### Comparing films with (110) faces against a target electron affinity

Calculations with PBE, run in SIESTA 5.4.2, are made one candidate at a time to find which of 12 films with (110) faces reaches an electron affinity of 3.532 eV, within 0.100 eV. For each candidate, the band gap is already available from earlier calculations.

```
candidate       crystal structure                    film  band gap (eV)
Ge2N2O(110)                  Imm2                   8.8 Å          1.676
ZnBeO2(110)                 I-42d                   6.1 Å          2.779
NaLiSi4N6(110)                  –  9 Å, Na at the surface          3.311
TiO2(110)                I4_1/amd                   4.0 Å          1.805
ZnSnSbAs(110)                   –  9 Å, As at the surface          0.235
ZnTe(110)             zinc blende                  10.9 Å          1.704
InCuSe2(110)                I-42d                   4.2 Å          1.345
SiSn(110)             zinc blende        10.6 Å, H-capped          1.001
Na2Li4Te3(110)                  –  8 Å, Li at the surface          2.044
TiSnS4(110)                  Imma                  10.2 Å          0.765
Cs2PbCl6(110)               Fm-3m                  15.3 Å          1.334
AgGaS2(110)                 I-42d                   4.1 Å          2.613
```

Earlier results indicate that, for films with (110) faces, the electron affinity is mostly smaller where the band gap is larger. The choice of candidates follows this pattern. The search begins with ZnSnSbAs(110). Its electron affinity is 4.357 eV. To bring the value down, the search moves to a larger band gap. With 0.765 eV, TiSnS4(110) is chosen, and it gives 5.443 eV. Against expectation, TiSnS4(110) gives a value further from the target, so the band gap is only part of the picture. The search continues. Since the value is too high, we turn to Na2Li4Te3(110), with a larger band gap of 2.044 eV. The result is 2.836 eV. A linear estimate from the last two results places the target near a band gap of 1.703 eV. The closest remaining candidate is ZnTe(110) (1.704 eV), which yields 3.541 eV. With this result, the search has found its crystal after four runs.